**Lattice parameter c of BaZrO3 (I4/mcm) as a function of share of Ba replaced by Ca**

For BaZrO3 (I4/mcm), the share of Ba replaced by Ca is sought at which the lattice parameter c equals 8.4672 Å, within 0.0040 Å. Calculations with SevenNet-l3i5+D3(BJ), carried out in SevenNet 0.13.0, provide the answer. It should be understood that results can be obtained solely at 0, 25, 50, 75 and 100 %.

At 0 %, the starting point, the result is 8.4772 Å.

The first run used a setting at one end of the available range, and its result was too high. Only settings on one side therefore remain, and the next run uses 25 %, which gives 8.4682 Å.

This result agrees with the target of 8.4672 Å within the tolerance, and the search ends after two runs.